## Finding the pressure at which TiNbO4 (I-4m2) reaches a target density

The density of TiNbO4 (I-4m2) is to reach 4.62 g/cm³, within 0.01 g/cm³, by a suitable choice of pressure. Calculations with MACE-MPA-0 in MACE find it. The available settings are limited to 0, 2.5, 5 and 7.5 GPa.

A first run at 0 GPa yields 4.53 g/cm³.

So far the result is too low, and pressure raises the density. This points to 5 GPa, which gives 4.70 g/cm³.

A linear estimate gives about 2.6 GPa. The nearest setting that can be run is 2.5 GPa. It gives 4.62 g/cm³.

The result meets the target 4.62 g/cm³ within the tolerance, so no further run is needed.

The runs are listed below in the order in which they were made.

| pressure (GPa) | density (g/cm³) |
|---|---|
| 0 | 4.53 |
| 5 | 4.70 |
| 2.5 | 4.62 |